Band gap as a criterion for choosing among crystals that contain tin

Among 10 crystals that contain tin, one is sought whose band gap equals 1.23 eV to within 0.10 eV. Candidates are calculated in turn with PBEsol, using Quantum ESPRESSO. The table below gives, for each candidate, the mean nearest-neighbour distance obtained in earlier calculations.

```
candidate      structure  mean nearest-neighbour distance (Å)
SiSn          I2_12_12_1                               2.4972
SnS                 Pnma                               2.6339
Si2SnO6             C2/c                               1.6640
BaSrSn      half-Heusler                               3.5155
Ge3SnO8             Cmmm                               1.9094
AgAuPdSn2           P3m1                               2.7294
TiSnO4             F-43m                               1.8177
SnPbSeO2            I4mm                               2.3817
ZrSn2Pb3O9          Amm2                               2.1016
SnPbTe2           P4/mmm                               3.1756
```

Earlier results for crystals that contain tin show that those with a larger mean nearest-neighbour distance mostly have a smaller band gap. This guides the choice of candidates. The search begins with AgAuPdSn2. Its band gap is calculated to be 0.00 eV. As the result falls short of the target, the next candidate should have a smaller mean nearest-neighbour distance. SnPbSeO2, with 2.3817 Å, gives 0.00 eV. This is too low, so a crystal with a smaller mean nearest-neighbour distance is taken next: Ge3SnO8, whose mean nearest-neighbour distance is 1.9094 Å. It gives 1.19 eV. This value agrees with the target of 1.23 eV within the tolerance, so this crystal is the one sought.